This page records a search for the strain along [100] under uniaxial stress at which the volume per atom of YAl2GaN4 (C2/m) comes to 10.166 Å³, with a tolerance of 0.005 Å³. All runs use r2SCAN in VASP. The runs are restricted to -1, -0.5, 0, +0.5 and +1 %. No other settings can be used.

At 0 %, the first value obtained is 10.216 Å³.
So far the result is too high, and we know that stretching a crystal usually gives it more volume. That points to -0.5 % as the next setting. It gives 10.187 Å³.
A straight line through the last two runs reaches the target at about -0.86 %. The nearest available setting is -1 %, which gives 10.168 Å³.
That is close enough to the target of 10.166 Å³, and the search stops after three runs.

For reference, all runs are set out here in chronological order.

```
strain (%),volume per atom (Å³)
0,10.216
-0.5,10.187
-1,10.168
```